At which pressure does the lattice parameter a of Na4Br3Cl (Pm-3m) reach 5.8060 Å, within 0.0070 Å? I answer this with PBEsol calculations in VASP. My calculations cover 0, 0.5, 1, 1.5 and 2 GPa and nothing else.

I start at 1 GPa, which gives 5.7665 Å. Because pressure usually shortens the lattice parameters and the current value is too low, the next setting to try is 0.5 GPa. It gives 5.8030 Å. This falls within the tolerance, so I ended the search.